For GaAs (zinc blende), find the thickness of a film with (110) faces that gives a band gap of 2.17 eV, within 0.04 eV. Method HSE06@PBE, program GPAW. The input structures are PBEsol relaxed structures. The settings are limited to 4, 8, 12.1 and 16.1 Å.

At 16.1 Å the result is 1.48 eV. Value too low at the extreme setting of the first run. That leaves settings on one side only. Next: 8 Å, giving 1.58 eV. Right direction, not far enough. Next 4 Å: 2.18 eV. This is within tolerance, and the search ends after three runs.